At which biaxial strain in the (001) plane does the band gap of Nb2O5 (Pbam) reach 2.529 eV, within 0.008 eV? PBE calculations in CP2K answer this. Only the settings -1.5, -0.75, 0, +0.75 and +1.5 % can be computed.

At 0 %, the first run yields 2.495 eV. One run cannot show the direction for a value below the target. A run at -1.5 % is added and gives 2.561 eV. Drawing a straight line through the last two points puts the target near -0.77 %. At -0.75 %, the nearest available setting, the value is 2.530 eV. This is within the tolerance, so the search ends.